## Tuning the minimum direct gap of CaZn2As2 (P-3m1) through the pressure

For CaZn2As2 (P-3m1), the pressure is to be found at which the minimum direct gap comes to 1.017 eV, with a tolerance of 0.010 eV. The runs are done with r2SCAN in GPAW. The runs are restricted to 0, 2, 4 and 6 GPa.

First, 2 GPa is tried. This gives 0.948 eV. This is too low, and with one run it is not yet known which way to go. A second run is made at 6 GPa, giving 1.069 eV. From a straight line through the last two results, the target is expected near 4.3 GPa. The run is made at 4 GPa and gives 1.012 eV. This result is accepted, as it falls within the tolerance of the target. The search required three runs.